Finding the biaxial strain in the (0001) plane that gives Sc2TaNbSe6 (R3) a chosen density

Using SevenNet-0 in SevenNet 0.13.0, we look for the biaxial strain in the (0001) plane that gives Sc2TaNbSe6 (R3) a density of 6.00 g/cm³, within 0.01 g/cm³. Calculations are available only at the following settings: 0, +1, +2 and +3 %.

Starting at 0 %, we find 6.07 g/cm³. It helps here to recall that stretching a crystal usually lowers its density. The value obtained so far is too high, so the next run uses +2 %, on the side this indicates, and yields 5.94 g/cm³. By a linear estimate from the two latest runs the target lies at about +1.1 %, so the next run is made at +1 %, the nearest setting available. It gives 6.00 g/cm³. With this result inside the tolerance, the search is complete. It took three runs.

The table below lists every run described above, in the order in which it was made.

| strain (%) | density (g/cm³) |
|---|---|
| 0 | 6.07 |
| 2 | 5.94 |
| 1 | 6.00 |